### Thickness of a film with (110) faces as a means of setting the mean nearest-neighbour distance of Au (fcc)

At which thickness of a film with (110) faces does the mean nearest-neighbour distance of Au (fcc) come to 2.779 Å, within 0.009 Å? This question is addressed by EAM calculations performed with LAMMPS 22 Jul 2025. The search is restricted to the discrete settings 4.3, 8.7, 13 and 17.3 Å.

The search begins at 4.3 Å, where the value is 2.627 Å. Because the first run, performed at the limiting setting, fell short of the target, the search is confined to one side, and 8.7 Å is evaluated next, yielding 2.725 Å.

The last step moved in the right direction but not far enough, so the next run is at 13 Å, further along. It gives 2.776 Å. The target is reproduced within the tolerance, and the search terminates at this point.